**On the choice of biaxial strain in the (0001) plane for a specified strain normal to the plane in Si3N4 (P6_3/m)**

The target is a strain normal to the plane of -0.277 % for Si3N4 (P6_3/m), with a tolerance of 0.060 %. The biaxial strain in the (0001) plane is varied between runs, each calculated with PBE in VASP 6.6.1. At settings other than -1.5, -0.75, +0.75 and +1.5 %, no runs could be done.

Starting at -1.5 %, one obtains 0.658 %.

It is known that a crystal that is stretched in a plane usually gets thinner across it. With the current value too high, the search therefore moves to +0.75 %, where the result is -0.286 %.

The result therefore agrees with the target of -0.277 % within the tolerance, and no further run is needed.

A value of exactly -0.277 % corresponds, by interpolation, to about +0.729 %.